The question here is at which biaxial strain in the (100) plane the band gap of Ba2ZrTiO6 (P4/mmm) reaches 2.072 eV, to within 0.010 eV. We answer it with PBE calculations in Quantum ESPRESSO. Only the settings 0, +1, +2 and +3 % are available for runs.

A first calculation at 0 % yields 2.223 eV. The first setting tried sits at the edge of the range, and the result was too high. Only settings on one side are left to try. +1 % comes next and yields 2.145 eV. Drawing a straight line through the last two results puts the target at roughly +1.9 %. We therefore run at +2 %, the closest setting available, and get 2.070 eV. The result lies within the tolerance, which ends the search after three runs.